One candidate at a time, the longitudinal speed of sound of 13 crystals that contain zinc is calculated with MACE-MPA-0 in MACE 0.3.16 until one comes to 4.5 km/s, within 0.1 km/s. The volume per atom of each candidate is known from previous calculations:

| candidate | structure | volume per atom (Å³) |
|---|---|---|
| ZnCdSn2O4 | Pm | 16.4 |
| Mg2Zn2TeSe3 | R3m | 27.2 |
| ZnCu2SiSe2S2 | C2 | 20.1 |
| ZnFe2B2 | Cmmm | 9.1 |
| Zn2AgBiO4 | Pmc2_1 | 14.2 |
| Zn2GaNi3 | P4/mmm | 12.2 |
| Zn5TeSe2S2 | Imm2 | 23.4 |
| Sc2Zn4FeGe2 | I4/mmm | 17.4 |
| MgZn2Hg2S5 | Imm2 | 23.3 |
| ZnIn2SiO6 | P-6m2 | 12.2 |
| Hf4Zn3SnO12 | Im-3 | 12.2 |
| Zn4TeSeS2 | P3m1 | 23.3 |
| Li2ZnSnS4 | I-4 | 21.8 |

The choice follows a trend seen in earlier results for crystals that contain zinc: where the volume per atom is larger, the longitudinal speed of sound is mostly lower.

First calculated: Mg2Zn2TeSe3, at 4.1 km/s. Since the value is below the target, a candidate with a smaller volume per atom follows: Zn5TeSe2S2, at 23.4 Å³. Result: 4.3 km/s. A linear estimate from the last two results gives a volume per atom of about 19.6 Å³. The closest remaining candidate is ZnCu2SiSe2S2 (20.1 Å³), which yields 4.8 km/s. Joining the last two results by a straight line, the target corresponds to a volume per atom near 22.1 Å³. Next is Li2ZnSnS4, at 21.8 Å³, giving 4.5 km/s. This is the crystal sought, and the search ends.